Search for a target Young's modulus among crystals of space group Imm2

The aim is to find which of 12 crystals of space group Imm2 has a Young's modulus of 320.6 GPa, within 10.0 GPa. The Young's modulus is calculated for one candidate at a time with MACE-MPA-0+D3(BJ) in MACE. For each candidate, the mean nearest-neighbour distance has been determined in earlier calculations:

```
candidate   mean nearest-neighbour distance (Å)
HfTi2SnO8                                 1.976
Al2GaB2As5                                2.277
BeHg4Te5                                  2.667
Al2GaP3                                   2.357
W2TeS3                                    2.458
Mg2ZnCd2S5                                2.431
SiGe2SnO8                                 1.853
Al3As2P                                   2.389
MgHg4Te5                                  2.813
HfTiSn2O8                                 2.013
YScInN3                                   2.292
BaSc2TiO6                                 1.995
```

Previous results for crystals of space group Imm2 show mean nearest-neighbour distance and Young's modulus varying in opposite directions in most cases, those with a larger mean nearest-neighbour distance having a lower Young's modulus. This was used to direct the search.

The first candidate is MgHg4Te5, with a calculated Young's modulus of 35.0 GPa. The value falls short of the target. The next candidate therefore has a smaller mean nearest-neighbour distance: HfTi2SnO8, at 1.976 Å, which gives 243.7 GPa. The result lies below the target, so SiGe2SnO8, whose mean nearest-neighbour distance is smaller at 1.853 Å, is calculated next. It yields 317.6 GPa. As the result lies within the tolerance, the search ended with this crystal.